Step by step: matching a target volume per atom among crystals of space group P-4m2 that contain oxygen

We have 12 crystals of space group P-4m2 that contain oxygen, and we want to find one with a volume per atom of 13.88 Å³, within 0.40 Å³. The volume per atom is calculated with PBE in the unnamed code, one candidate at a time.

We already know the mean atomic mass of every candidate. It is shown in the table below.

```
candidate,mean atomic mass (u)
Si3O2,23.3
La2NbO3,69.8
Cd2SeO,79.9
Cd2SO,68.2
K2TaO3,51.2
ZrTi3O8,30.2
Mg3CdSe2O2,46.9
MgHgO2,64.2
Mg2O,21.5
Zn4SO3,42.7
ZrSi3O8,25.3
Cd2TeO,92.1
```

When we choose among the candidates, a pattern from earlier results helps. In crystals of space group P-4m2 that contain oxygen, those with a higher mean atomic mass mostly also have a larger volume per atom.

1. Our first choice is Cd2SO, and the calculation gives 21.00 Å³.
2. The result is above the target. Moving to a lower mean atomic mass leads to ZrTi3O8, whose mean atomic mass is 30.2 u. The calculation gives 12.38 Å³.
3. Joining the last two results with a straight line points to a mean atomic mass near 36.8 u. We choose Zn4SO3, whose mean atomic mass of 42.7 u is closest, and get 13.98 Å³.

That is within the tolerance, which means we have found the crystal we wanted.